Of 12 crystals that contain tungsten, which reaches a mean nearest-neighbour distance of 2.506 Å (tolerance 0.030 Å)? Each candidate is calculated in turn with PBE in VASP.

The table gives the known mean atomic mass of each candidate.

```
candidate    structure  mean atomic mass (u)
WSiC2               Pm                    59
MnCo2WP2        Pmn2_1                    70
CrW2MoO12       I4/mmm                    44
TaWMo2As2P2         Pm                    96
WMo7N8           P-6m2                    60
Ta3WMoC5          Imm2                    88
NbWSi            P-62m                   102
TiW4              C2/m                   157
CoNi3W8          Pm-3m                   142
TiWMoC2            R3m                    70
TiAl2Ni2W         Imm2                    67
AlW6              Fmmm                   161
```

Guide for the search: in crystals that contain tungsten, earlier results pair a higher mean atomic mass mostly with a larger mean nearest-neighbour distance.

For NbWSi, calculated first, the result is 2.574 Å.

Since the value is above the target, TaWMo2As2P2 follows, with its lower mean atomic mass of 96 u. It gives 2.497 Å.

This crystal meets the target within tolerance, found after two runs. End of search.